**A search through crystals that contain aluminium for a given elastic constant C11**

This search covers 11 crystals that contain aluminium. The goal is an elastic constant C11 of 278.8 GPa, within 10.0 GPa. Candidates are calculated one at a time with MACE-MPA-0 in MACE. We start from known values. The table shows the formation energy of each candidate, taken from earlier calculations.

```
candidate     structure  formation energy (eV/atom)
Al3NiAg             R3m                       -0.07
Al4Ge              R-3m                        0.30
Al2Ir          I4_1/amd                       -0.59
AlGa3Sb3As          R3m                       -0.20
AlNiRh             P3m1                       -0.37
YAlO3               R3m                       -3.34
Al6InSb5P2          R3m                       -0.20
Ti6ZnAlC2        P4/mmm                       -0.56
Ti3Al2Mo3C4        P3m1                       -0.51
Ta4Al3C6       P6_3/mmc                       -0.41
Al4Ni3Cu3Ag2       P3m1                       -0.24
```

Earlier results for crystals that contain aluminium show a trend. Those with a higher formation energy mostly have a lower elastic constant C11. We use this to choose the next candidate.

The first calculation is for Ti3Al2Mo3C4. It gives 385.2 GPa. The last result is too high. We therefore try Al4Ge, whose formation energy of 0.30 eV/atom is higher. This gives 75.9 GPa. By a straight line through the last two results, we need a formation energy of about -0.23 eV/atom. Al4Ni3Cu3Ag2 has -0.24 eV/atom, the nearest value left. Its result is 221.4 GPa. Draw a straight line through the last two points. It meets the target at a formation energy of about -0.45 eV/atom. We take Ta4Al3C6, with -0.41 eV/atom, which gives 511.4 GPa. This is too high. So we pick a crystal with a higher formation energy: AlNiRh, with -0.37 eV/atom. It gives 270.2 GPa. This crystal meets the tolerance. The search ends after five runs.